### The linear thermal expansion coefficient at 300 K across crystals of space group R-3m and a match to the target

The question was which of these 15 crystals of space group R-3m reaches a linear thermal expansion coefficient at 300 K of 16 ×10⁻⁶/K, give or take 1 ×10⁻⁶/K. I worked through them one by one with PET-OMAD-S in UPET 0.3.1. For each candidate, the Debye temperature is known from calculations done before:

```
candidate  elastic Debye temperature (K)
Al2AsP                             430.2
TiTa2B6                            736.7
Zr2TaB6                            766.3
Ba2BrN                             194.6
Zr2NbB6                            851.9
LuTlSe2                            168.4
Y2ScAlN4                           649.9
NaTlO2                             308.3
CsYS2                              271.6
TaNb2B6                            726.9
AgBiTe2                            161.2
KScO2                              586.3
K4CdP2                             189.8
Zr2VB6                             918.2
RbTlO2                             249.0
```

Earlier results for crystals of space group R-3m show that those with a higher Debye temperature mostly have a smaller linear thermal expansion coefficient at 300 K, so I used that to guide my choice.

1. The first candidate was TaNb2B6. Its linear thermal expansion coefficient at 300 K is 8 ×10⁻⁶/K.
2. Too low. Next I took Al2AsP, whose Debye temperature is lower (430.2 K), and got 12 ×10⁻⁶/K.
3. As the last result was too low, the search moved to a lower Debye temperature and took CsYS2 (271.6 K), giving 10 ×10⁻⁶/K.
4. With CsYS2 I ended up further from the target, which the rule of thumb didn't predict. Other factors besides Debye temperature must matter. I kept going. As the last result was too low, the search moved to a lower Debye temperature and took AgBiTe2 (161.2 K), giving 24 ×10⁻⁶/K.
5. A straight line through the last two results puts the target at a Debye temperature of about 224.3 K. Of the crystals left, RbTlO2 comes nearest (249.0 K), and it gave 16 ×10⁻⁶/K.

That makes this the crystal I was after, matching 16 ×10⁻⁶/K closely enough.